### Search for the biaxial strain in the (100) plane that gives SiSn (Cm) the wanted strain normal to the plane

Calculations with PBEsol (VASP 6.6.1) were used to establish which biaxial strain in the (100) plane brings the strain normal to the plane of SiSn (Cm) to 0.5 %, with a tolerance of 0.1 %. Runs are restricted to -2, -1, +1 and +2 %.

The search begins at +1 %, where the result is -0.5 %. Given that a crystal that is stretched in a plane usually gets thinner across it, and that the value so far is too low, the next setting is -2 %. It gives 1.1 %. Next, -1 % is chosen as the available setting nearest to -0.9 %, where a straight line through the last two results meets the target. It gives 0.5 %. Since this is within the tolerance, no further runs are needed, and the search is complete after three runs.